Which of 11 films with (001) faces has an electron affinity of 2.60 eV, within 0.20 eV? The electron affinity is calculated for one candidate at a time with PBEsol in SIESTA. The table lists the band gap of each candidate, taken from earlier calculations.

| candidate | crystal structure | film | band gap (eV) |
|---|---|---|---|
| AlGaO3(001) | C2/m | 16.7 Å | 1.9 |
| YNbO4(001) | P2/c | 7.9 Å | 3.5 |
| CdBiS2Cl(001) | Pnma | 18.8 Å | 0.9 |
| Al2Ga2SiO8(001) | C2/m | 14.9 Å | 1.7 |
| SiGeSn(001) | C2/m | 10.7 Å, H-capped | 0.3 |
| TaCuS3(001) | Pnma | 17.5 Å | 0.4 |
| NaClO4(001) | Cmcm | 10.7 Å | 5.6 |
| LiAlO2(001) | P4_12_12 | 7.8 Å | 3.8 |
| BaLaYHfO6(001) | – | 9 Å, Y at the surface | 3.6 |
| CsReO4(001) | I4_1/amd | 7.3 Å | 4.3 |
| CsClO4(001) | F-43m | 4.0 Å | 5.8 |

Earlier results for films with (001) faces show that those with a larger band gap mostly have a smaller electron affinity. This guides the choice.

For Al2Ga2SiO8(001), the first candidate, the calculated electron affinity is 4.96 eV. The result lies above the target. A crystal with a larger band gap comes next, LiAlO2(001) (3.8 eV), and gives 2.60 eV. This crystal is the one that was looked for, so the search ends after two runs.